Calculations with MACE-MPA-0 in MACE 0.3.16 were used to find the biaxial strain in the (010) plane at which Ta2W3N5 (Cm) has a mean nearest-neighbour distance of 2.1694 Å, within 0.0020 Å. Runs can be performed at -1.5, 0, +1.5 and +3 %, and at no other setting.

A first calculation at −1.5 % yielded 2.1507 Å.

So far the result is too low. It is known that stretching a crystal usually moves its atoms apart. The search therefore moves to 0 %. There the value is 2.1624 Å.

Drawing a straight line through the last two results gives about +0.9 % for the target. The closest setting available, +1.5 %, gave 2.1740 Å.

The search ends without a suitable setting. The neighbouring settings 0 % and +1.5 % bracket the target of 2.1694 Å. Both results lie outside the tolerance. The nearer result is 2.1740 Å, obtained at +1.5 %. Linear interpolation places the target at about +0.9 %.